Using MACE-MPA-0 in MACE 0.3.16, we calculate the Debye temperature of 13 crystals that contain oxygen one at a time until we find one that reaches 474 K within 10 K.

The table below gives the volume per atom of every candidate, taken from earlier calculations.

\begin{tabular}{lrr}
\hline
candidate & structure & volume per atom (Å³) \\
\hline
MgHfIn2O6 & P-3m1 & 13.0 \\
KInP2O7 & C2 & 16.8 \\
HfTi2Pb3O9 & Pmm2 & 13.9 \\
K4ZnCd3O6 & P1 & 18.4 \\
Zn3CdO4 & I-42m & 13.4 \\
Ba3Au2O6 & I4/mmm & 17.6 \\
Zr2TiSi3O12 & P2 & 16.3 \\
HfGeO4 & Pmmm & 11.4 \\
Sr2VBiO6 & P4/mmm & 14.5 \\
Na2TaNbO6 & P4mm & 12.9 \\
Ti2TaNbO8 & Pmmm & 11.5 \\
AlCuSn2O6 & R3 & 11.3 \\
MgZnCd2O4 & Cmc2\_1 & 14.5 \\
\hline
\end{tabular}

Within crystals that contain oxygen, earlier results show that a lower Debye temperature is mostly found together with a larger volume per atom, and we let this guide the choice.

For the first candidate, Zn3CdO4, the Debye temperature comes to 339 K. As the last result is too low, we pick AlCuSn2O6, whose volume per atom of 11.3 Å³ is smaller, and find 480 K. Since this is within the tolerance of the target, this crystal is the one we were looking for.